Finding the pressure at which Al2NiRh (P4/mmm) reaches a target lattice parameter c

At which pressure does the lattice parameter c of Al2NiRh (P4/mmm) reach 5.811 Å, within 0.003 Å? This question is answered by calculations with PBE in VASP. The setup permits calculations at 0, 1.5, 3, 4.5 and 6 GPa, and no other values can be chosen.

The first run, at 0 GPa, gives 5.866 Å.

It is known that pressure usually shortens the lattice parameters. With the present value too high, the search therefore continues with 3 GPa, and the result is 5.833 Å.

From the last two runs, a linear estimate gives about 5.0 GPa. The next run is made at 4.5 GPa, the setting closest to it, with the result 5.817 Å.

The result approached the target but did not reach it. The next run, at 6 GPa, gives 5.802 Å.

Since 4.5 GPa and 6 GPa are neighbouring settings whose results bracket the target of 5.811 Å, and neither result is within the tolerance, no available setting satisfies the condition. The nearest result is 5.817 Å, obtained with 4.5 GPa. By linear interpolation the target corresponds to about 5.1 GPa.